Using VASP with PBEsol+D3(BJ)+U, a series of runs for Zn2TeS (P-4m2) was made to locate the biaxial strain in the (001) plane that gives a minimum direct gap of 1.079 eV to within 0.005 eV. Runs are restricted to -1.5, 0, +1.5 and +3 %.

Starting at 0 %, the calculation yields 1.114 eV.

Because the value is too high and one point alone gives no direction, the next run is placed at −1.5 %. It yields 1.078 eV. Since this is within the tolerance, no further runs are needed, and the search is complete after two runs.